Calculations in GPAW with PBEsol give the minimum direct gap of one candidate at a time. The search covers 12 crystals of four elements. The target is 4.3 eV, within 0.1 eV. The mean atomic mass of each candidate is already known:

\begin{tabular}{lr}
\hline
candidate & mean atomic mass (u) \\
\hline
KHfPBr2 (P-6m2) & 81.67 \\
HfWH2O6 (R-3) & 46.03 \\
Zn6Te3Se2S (P3m1) & 80.42 \\
Ca2ScPO6 (I4/m) & 25.21 \\
SrBiClO2 (Cmcm) & 72.81 \\
BaHfAs2O8 (P-3m1) & 49.47 \\
Al5InSb2As4 (Pmm2) & 66.08 \\
CaSnPbCl6 (P312) & 64.30 \\
HfTiGe2O8 (Pmm2) & 41.63 \\
Li2NbBiO6 (R3) & 41.18 \\
Zr2HfTiO8 (Immm) & 44.73 \\
MgZnSiO4 (I2\_12\_12\_1) & 25.97 \\
\hline
\end{tabular}

Earlier results for crystals of four elements show a trend. Those with a higher mean atomic mass mostly have a smaller minimum direct gap. This guides the choice. Candidate one is Zr2HfTiO8. Its calculated minimum direct gap is 2.7 eV. The value is below the target. Next is Ca2ScPO6, with a lower mean atomic mass of 25.21 u. It gives 4.2 eV. Close enough. This is the crystal with a result near 4.3 eV, and no more candidates are needed.